The aim is to identify, among 8 crystals that contain scandium, a crystal whose effective electron mass is 0.533 mₑ to within 0.020 mₑ. Candidates are calculated one after another with r2SCAN using VASP 6.6.1. The crystal structures were relaxed beforehand with PBEsol.

The table below lists, for each candidate, the minimum direct gap obtained in earlier calculations.

| candidate | minimum direct gap (eV) |
|---|---|
| ScInN2 (I-42d) | 2.8 |
| Sc2SnPbO6 (R3) | 2.8 |
| Ba2ScTaO6 (Fm-3m) | 3.6 |
| LuScInN3 (I4mm) | 0.8 |
| LaScO3 (Pnma) | 4.6 |
| YScGaN3 (Cm) | 2.2 |
| LaLuSc2O6 (P-3m1) | 3.6 |
| ScAl5Ag6O12 (P-31m) | 2.1 |

In earlier results for crystals that contain scandium, the effective electron mass was mostly larger when the minimum direct gap was larger. This tendency is used to select among the candidates. The search starts with LaScO3, which gives 1.265 mₑ. To bring the result down, a crystal with a smaller minimum direct gap is chosen, namely ScAl5Ag6O12 at 2.1 eV, and it yields 0.522 mₑ. This value lies within the tolerance, which identifies the crystal sought. The search stops after two runs.